Calculations with PBE in VASP 6.6.1 were run on one candidate at a time to find which of 15 crystals of space group P3m1 had a formation energy of -0.828 eV/atom, within 0.030 eV/atom. The table below gives the known mean atomic mass of each candidate.

```
candidate,mean atomic mass (u)
CdHg3S4,105.3
TaGe2Sn,111.2
LuInO3,67.6
In3CoCu,93.4
CuAuI2,128.6
MgHg3S4,94.3
Co2Pd2Te2SeS,87.1
HfMo5CN5,61.7
Ga4Sb3As,89.9
Nb4Mo2C3N3,53.5
Na2Li2Se3S,41.1
AlMoN2,37.7
Li3Ag3AsN,54.2
Al2Ga3BiN6,46.3
TiTaNb2Co8,73.8
```

In earlier results for crystals of space group P3m1, a higher formation energy was mostly found where the mean atomic mass was higher. This trend guided the search.

1. In3CoCu was calculated first and gave 0.015 eV/atom.
2. The value was too high. The search moved to a lower mean atomic mass with HfMo5CN5 (61.7 u), which gave -0.496 eV/atom.
3. A straight line through the last two results gave about 41.1 u for the mean atomic mass at the target. The candidate left closest to this was Na2Li2Se3S, at 41.1 u, and it gave -0.822 eV/atom.

This crystal was accepted as the one sought, which ended the search.